Searching crystals that contain sodium for a target minimum direct gap

Here, 10 crystals that contain sodium are candidates. One of them should have a minimum direct gap of 1.842 eV, within 0.100 eV. The candidates are calculated one by one with PBEsol, using FLEUR MaX-R8.1. Before these calculations, the structures had been relaxed with r2SCAN.

Known values of mean atomic mass are given for all candidates in the following table.

| candidate | mean atomic mass (u) |
|---|---|
| NaYO2 (R-3m) | 36.0 |
| Na2AgSbBr6 (Fm-3m) | 75.5 |
| BaNaHfNbO6 (F-43m) | 52.8 |
| NaMgAs (P4/nmm) | 40.7 |
| Cs2NaYBr6 (Fm-3m) | 85.7 |
| Na2AgI3 (P-3m1) | 89.1 |
| NaF (rock salt) | 21.0 |
| NaNbO3 (R3m) | 32.8 |
| NaCuI2 (R-3m) | 85.1 |
| NaCl (rock salt) | 29.2 |

It has been found for crystals that contain sodium that, where the mean atomic mass is higher, the minimum direct gap is mostly smaller. This guides the search.

For NaNbO3, taken first, a minimum direct gap of 3.356 eV is found.

The result is too high. A higher mean atomic mass is therefore sought. BaNaHfNbO6 is chosen (52.8 u), and it gives 2.443 eV.

Too high a value is found. Next comes Na2AgSbBr6, whose mean atomic mass is higher, at 75.5 u. The result is 1.850 eV.

This is the crystal that was looked for, and the search ends.